This search seeks the pressure for which Fe2O3 (corundum) has a shortest interatomic distance of 1.887 Å, with a tolerance of 0.001 Å. Each run is a PBE calculation performed in the unnamed plane-wave code. Calculations are available only at the following settings: 0, 0.3, 0.7, 1.5, 3 and 5 GPa.

The first run, at 0 GPa, gives 1.895 Å. The result up to this point is too high. Given that pressure usually brings the atoms closer together, the setting 0.3 GPa is examined next. It gives 1.894 Å. A straight line through the last two results reaches the target at about 2.40 GPa. The nearest available setting, 3 GPa, gives 1.887 Å. This value satisfies the tolerance, and the search therefore ends.